Finding the biaxial strain in the (001) plane that gives Li4ZrTiSi2O10 (P4mm) the wanted band gap

We need the biaxial strain in the (001) plane that brings the band gap of Li4ZrTiSi2O10 (P4mm) to 3.21 eV, within 0.01 eV. Runs are made with PBEsol in Quantum ESPRESSO. Results can be obtained only for -2.4, -1.2, 0, +1.2 and +2.4 %.

Start at 0 %. Result: 3.29 eV. Too high. The direction is not yet known. A probe at −2.4 % gives 3.42 eV. The last two points, joined by a straight line, hit the target near +1.5 %. Next run: +1.2 %. Result: 3.22 eV. This is within the tolerance. The search ends after three runs.